## Finding the biaxial strain in the (001) plane that gives Si2Ge (C2/m) its wanted minimum optical phonon frequency

The task: find the biaxial strain in the (001) plane that gives Si2Ge (C2/m) a minimum optical phonon frequency of 101.62 cm⁻¹, within 0.60 cm⁻¹. We use PBEsol in GPAW. The available runs use -3, -1.5, 0, +1.5 and +3 %, and nothing lies in between.

Starting at 0 %, we find 96.77 cm⁻¹.
The value is too low, but one run cannot tell us the direction. So we try -1.5 % and obtain 93.59 cm⁻¹.
The direction is wrong, so we switch sides and calculate at +1.5 %. The result is 99.35 cm⁻¹.
A linear estimate from the last two runs puts the target near +2.7 %. We run the nearest available setting, +3 %, and obtain 101.33 cm⁻¹.
The result falls within the tolerance, which completes the search.